**Finding the biaxial strain in its plane that gives LaYTe6 (single layer) its desired mean nearest-neighbour distance**

Calculations with PBEsol, performed in GPAW, are used to locate the biaxial strain in its plane at which LaYTe6 (single layer) has a mean nearest-neighbour distance of 3.156 Å, within 0.005 Å. Within this study, a crystal can be computed at 0, +0.75, +1.5 and +3 % only.

A first calculation at 0 % yields 3.116 Å. It is well established that stretching a crystal usually moves its atoms apart. As the current result was too low, the setting +1.5 % was the sensible next choice, and it returned 3.146 Å. The change was in the right sense but too small, and the search proceeds further, to +3 %, where the result is 3.171 Å. The target of 3.156 Å lies between the results for +1.5 % and +3 %, two settings that sit next to each other, and both fall outside the tolerance. The better of them is +1.5 %, with 3.146 Å. Were a setting between them available, linear interpolation indicates it would lie near +2.10 %.